### Selecting from crystals that contain nitrogen by their mean nearest-neighbour distances

This section searches 13 crystals that contain nitrogen for one with a mean nearest-neighbour distance of 1.92 Å, to within 0.02 Å. Candidates are calculated one at a time with PBEsol in the unnamed code.

The following table gives the mean atomic mass of each candidate, which is known beforehand.

```
candidate            mean atomic mass (u)
HfGeN2 (P-6m2)                       69.8
BeGeN2 (I-42d)                       27.4
Sc4GaInN6 (Cmmm)                     37.4
Nb2Cr2CN (P2_1/m)                    52.6
Zr2CN (Pmmn)                         52.1
ScIn3N4 (Pm-3m)                      55.7
AlIn2P2N (P3m1)                      55.4
Si5SnN8 (Pm)                         26.5
Hf2Ti2NbC2N3 (Imm2)                  61.2
Si3P2N2 (P2_1/m)                     24.9
Ta4NbN5 (P-6m2)                      88.7
AlGa2N3 (P3m1)                       34.7
Ta3Mo3C5N (P2)                       75.4
```

Among crystals that contain nitrogen, earlier results show that those with a higher mean atomic mass mostly also have a larger mean nearest-neighbour distance. This trend guided the choice of candidates.

For Zr2CN, the first candidate, the mean nearest-neighbour distance is 2.29 Å. Since the result lies above the target, the next candidate should have a lower mean atomic mass. This is Si3P2N2, with 24.9 u, and its calculation gives 1.89 Å. By a linear estimate from the last two runs, the target lies at a mean atomic mass of about 26.9 u. The calculation for the nearest remaining candidate, Si5SnN8 with 26.5 u, gives 1.75 Å. For Si5SnN8, the value moved away from the target rather than towards it. The mean atomic mass therefore does not determine the outcome on its own, and the search goes on. With the result too low, Sc4GaInN6 is chosen next for its higher mean atomic mass of 37.4 u. It gives 2.20 Å. The last two results define a straight line that reaches the target at a mean atomic mass of about 30.6 u. Of the candidates not yet calculated, BeGeN2 (27.4 u) is closest, and its result is 1.79 Å. A linear estimate from the two most recent results places the target near a mean atomic mass of 30.6 u. Among the crystals left, AlGa2N3, with 34.7 u, is closest and yields 1.92 Å. The result agrees with the target of 1.92 Å within the tolerance, and the search among the crystals ends here.